### Determination of the strain along [110] under uniaxial stress at which TiAl3 (I4/mmm) attains a specified transverse strain

At which strain along [110] under uniaxial stress does the transverse strain of TiAl3 (I4/mmm) come to 0.28 %, to within 0.03 %? This is answered here by MACE-MPA-0 calculations using MACE. Only the settings -2, -1, +1 and +2 % can be used for runs.

At +1 %, a value of −0.13 % is obtained. So far the value is too low. It is known that a crystal that is stretched in one direction usually shrinks across it, and the search is therefore moved to −1 %, where 0.13 % results.

The last two runs, joined by a straight line, put the target at roughly −2.2 %. The run is made at −2 %, the nearest available setting, and gives 0.26 %. Agreement with the target within the tolerance is reached, and the search is closed, three runs having been made.